Screening crystals that contain tungsten for a target formation energy

This search looked for a crystal among 9 crystals that contain tungsten whose formation energy was -0.693 eV/atom to within 0.090 eV/atom. Each candidate was calculated separately with r2SCAN in the unnamed plane-wave code.

For each candidate, volume per atom was available from earlier calculations and is shown here.

```
candidate  structure  volume per atom (Å³)
TaWMoP3          P-6                 14.87
TaWSi4        P4/mmm                 13.92
NbW3O8          P2/m                 11.19
Ti2W3N5        P-6m2                  9.96
TaW3            R-3m                 16.30
AgIr2W        P4/mmm                 15.39
TaCu2W       Heusler                 14.24
Al8NiCuW2     P4/mmm                 17.42
WMoO4             Pc                 11.03
```

For crystals that contain tungsten, earlier results indicated that formation energy mostly rose with volume per atom, with a larger volume per atom giving a higher formation energy. Candidates were chosen accordingly.

The first candidate was TaW3, with a formation energy of -0.076 eV/atom. The result was above the target, so the next candidate had a smaller volume per atom. This was TaWMoP3 (14.87 Å³), which gave -0.722 eV/atom. This crystal met the tolerance, and the search ended with it. In total, two runs were made.